Sought here is a crystal among 13 crystals that contain zirconium with a formation energy of −0.6125 eV/atom, within 0.1000 eV/atom. Values come from PBEsol in GPAW, one candidate at a time.

Known values of the mean nearest-neighbour distance, from earlier calculations, for each candidate:

```
candidate	mean nearest-neighbour distance (Å)
ZrSe (NiAs type)	2.72
Zr2N2O (I4/mmm)	2.03
ZrTiO4 (Pmn2_1)	1.89
ZrTiSi4 (F222)	2.59
ZrRuP (Pnma)	2.50
ZrNbSi4 (Amm2)	2.54
ZrTiO4 (P-4m2)	1.98
ZrVGe4 (F222)	2.64
ZrNiH2 (Cmmm)	1.95
ZrVS8 (P422)	2.22
Zr2SeS3 (Imm2)	2.57
ZrSnPb2O6 (Amm2)	2.10
Zr3Ge4Sn (P-43m)	2.64
```

Earlier results for crystals that contain zirconium show that those with a larger mean nearest-neighbour distance mostly have a higher formation energy. This guides the choice.

1. With ZrRuP as the starting point, the result is −1.2194 eV/atom.
2. With the value too low, ZrVGe4 is tried next for its larger mean nearest-neighbour distance of 2.64 Å. Result: −0.4061 eV/atom.
3. Drawing a straight line through the last two points suggests a mean nearest-neighbour distance of roughly 2.60 Å, so ZrTiSi4 (2.59 Å) is next. It gives −0.6339 eV/atom.

The search ends here, after three runs: this crystal meets the target, −0.6125 eV/atom.